Which of the crystals that contain aluminium meets a set volume per atom

Which of 11 crystals that contain aluminium has a volume per atom of 11.100 Å³, within 0.500 Å³? We calculate the volume per atom one candidate at a time with r2SCAN in the unnamed code.

Known values of mean atomic mass for all candidates:

```
candidate        structure  mean atomic mass (u)
Sc2AlN3             P4/mmm                 26.49
Al2GaIn                 Pm                 59.63
TaAlRu2            Heusler                102.52
Al3CoNiCu             Amm2                 43.69
LaAl2As2             P-3m1                 68.54
ErAl2          cubic Laves                 73.74
Zr3Al3PdRh2          P-62m                 74.10
NbAlN2                P3m1                 36.98
YAlSi2O7                C2                 25.82
Al2GaInN4               P1                 36.82
Al2Ga2GeSb2Te           C2                 79.64
```

For crystals that contain aluminium, earlier results mostly pair a higher mean atomic mass with a larger volume per atom. Candidates are picked with this in mind.

A first run on Al2GaIn yields 19.211 Å³.

Above target, so we choose a lower mean atomic mass. YAlSi2O7 (25.82 u) gives 10.919 Å³.

Here the search ends, since this is the crystal that was looked for.